Density of crystals that contain tellurium: search for a set value

Task: among 16 crystals that contain tellurium, find one with a density of 3.4 g/cm³ (tolerance 0.3 g/cm³). Method: PBE, in VASP, one candidate per run.

The table gives the known mean atomic mass of each candidate.

```
candidate   structure  mean atomic mass (u)
CdTe          WC type                120.00
BeTe             Pnma                 68.31
Be3Te2Se       P6_3mc                 60.20
MgTe4           Pm-3m                106.94
Be3Te2S          C2/m                 52.38
WTeS4            Cmmm                 73.28
As3Te2          P-3m1                 95.99
ZnBe4Te         P-6m2                 38.17
Pt3Te           Im-3m                178.21
Sn3Te          I4/mmm                120.93
Ge2Te3O          R-3m                 90.68
Be3Te2S         P-6m2                 52.38
Nb2Te            R-3m                104.47
HfW2Te2        I4/mmm                160.27
Pb4Te3Se       P4/mmm                161.32
Cd3Te      Cu3Au type                116.21
```

Earlier results for crystals that contain tellurium show that those with a higher mean atomic mass mostly have a higher density. This guides the choice among the candidates.

Run 1, HfW2Te2: 11.8 g/cm³. Above the target, so the choice moves to a lower mean atomic mass. Be3Te2S (C2/m) (52.38 u) gives 4.2 g/cm³. Estimate (straight line, last two results): mean atomic mass of 41.02 u. Remaining candidate closest to it: ZnBe4Te, 38.17 u. Result: 3.5 g/cm³. The result matches the target 3.4 g/cm³, so this is the crystal looked for. The search stops after three runs.